We want to find the biaxial strain in the (0001) plane at which the band gap of SnSeS (P6_3mc) reaches 0.46 eV, within 0.01 eV. To answer this, we run PBE+D3(BJ) calculations in VASP. Keep in mind that runs are possible at -0.8, 0, +0.8 and +1.6 % and at no other settings.

Our starting point is +1.6 %. There the result is 0.44 eV. Since the first run sat at an extreme setting and gave too low a value, only one direction is left to search. The next run used 0 %. It gave 0.56 eV.

With the target between the results at 0 % and +1.6 %, the next setting is +0.8 %, which lies between them. There the value is 0.50 eV. The search ends without a matching setting. The settings +0.8 % and +1.6 % are neighbours, and the target of 0.46 eV lies between their results, but neither result falls within the tolerance. The closer of the two is +1.6 %, with 0.44 eV. A straight line between the two results would reach the target at about +1.33 %.